Goal: a density of 6.04 g/cm³ for ZnCdO2 (Pmc2_1), within 0.01 g/cm³, by adjusting the biaxial strain in the (010) plane. Calculations: PBE+D3(BJ), SIESTA. I have 0, +0.75, +1.5 and +2.25 % to choose from when setting up runs, and nothing in between.

Starting at 0 %, I get 6.14 g/cm³.

The result so far is too high. Since stretching a crystal usually lowers its density, I moved to +0.75 %, which gives 6.11 g/cm³.

The linear estimate from the last two points is about +2.50 %. I ran the closest available setting, +2.25 %, and got 6.04 g/cm³.

This meets the target of 6.04 g/cm³ within the tolerance, and I stopped after three runs.